## A target elastic constant C33 among crystals of space group P4/mmm

We look for a crystal among 9 crystals of space group P4/mmm whose elastic constant C33 is 210.44 GPa, to within 9.00 GPa. Each candidate is calculated in turn, using PET-OMat-S in UPET 0.3.1.

The candidates and their mean nearest-neighbour distances, known from earlier calculations, are shown in the table below.

```
candidate   mean nearest-neighbour distance (Å)
CsMg4P3                                  2.7345
TaCrC2                                   2.1644
Co2Cu2N                                  2.0389
Lu3InN4                                  2.3468
Ti4CoNiRh2                               2.6469
AuHg2                                    2.9424
PtIrSi2                                  2.6361
MnFe3Pt2                                 2.5808
Mn6FePtN2                                2.0784
```

Earlier results indicate a rule for crystals of space group P4/mmm. Those with a larger mean nearest-neighbour distance mostly show a lower elastic constant C33. The search relies on this rule.

First, PtIrSi2 is calculated. The result is 249.29 GPa.

Too high, so we move to a larger mean nearest-neighbour distance. The candidate is CsMg4P3, at 2.7345 Å. The calculation yields 41.03 GPa.

A straight line through the last two results puts the target at a mean nearest-neighbour distance of about 2.6545 Å. Of the crystals left, Ti4CoNiRh2 comes nearest with 2.6469 Å, and it gives 210.35 GPa.

This is the crystal that was looked for. No further candidates need to be checked.